Selection from films that contain oxygen by electron affinity

For 9 films that contain oxygen, the aim was to find one with an electron affinity of 2.13 eV, within 0.10 eV. The electron affinity was obtained one candidate at a time, with LDA in SIESTA 5.4.2. Structural relaxation had been carried out beforehand with PBEsol.

The table below gives the band gap for each candidate, as obtained in earlier calculations.

```
candidate       crystal structure    film  band gap (eV)
TaNO(100)                    C2/m  18.7 Å            2.1
Ta2O5(010)                   Pmmn   6.5 Å            1.7
ZrHfO4(010)                P2_1/m   3.6 Å            3.5
Sr2ZrHfO6(100)               I4/m  11.5 Å            3.8
Mg4ZnO5(010)                 Immm   4.2 Å            2.9
AlGaO3(11-20)                 R3c   9.8 Å            2.2
Al2O3(11-20)                  R-3   7.2 Å            3.4
SrHfO3(100)                  Pnma  11.5 Å            3.8
MgV2O6(110)                  C2/m   6.5 Å            2.5
```

The candidates were chosen with the help of earlier results for films that contain oxygen, in which a larger band gap mostly goes together with a smaller electron affinity.

1. The first candidate taken was Ta2O5(010), and its electron affinity came out as 4.08 eV.
2. To bring the result down, Mg4ZnO5(010) was taken next, as its band gap of 2.9 eV is larger. It gave 2.27 eV.
3. The result exceeded the target, and Al2O3(11-20), whose band gap was 3.4 eV, was chosen for its larger band gap. It gave 4.19 eV.
4. Against the rule of thumb, Al2O3(11-20) took the result further from the target. Evidently the band gap is not the only thing that matters, and the search went on. To bring the result down, Sr2ZrHfO6(100) was taken next, as its band gap of 3.8 eV is larger. It gave 2.22 eV.

The search ended with Sr2ZrHfO6(100): its value of 2.22 eV meets the target, after four runs.